To locate the pressure that brings the density of GaInTe2 (I222) to 6.334 g/cm³ (tolerance 0.020 g/cm³), we carried out a series of r2SCAN calculations with the unnamed plane-wave code. Calculations are available only at the following settings: 0, 0.5, 1 and 2 GPa.

The first run, at 0 GPa, gives 5.884 g/cm³. Because pressure raises the density, a value that is too low indicates on which side the target lies. The next run was therefore made at 0.5 GPa and yielded 6.003 g/cm³. A straight line through the last two runs reaches the target at about 1.89 GPa. The nearest available setting, 2 GPa, gives 6.323 g/cm³. This agrees with the target of 6.334 g/cm³ within the tolerance, and the search ends after three runs.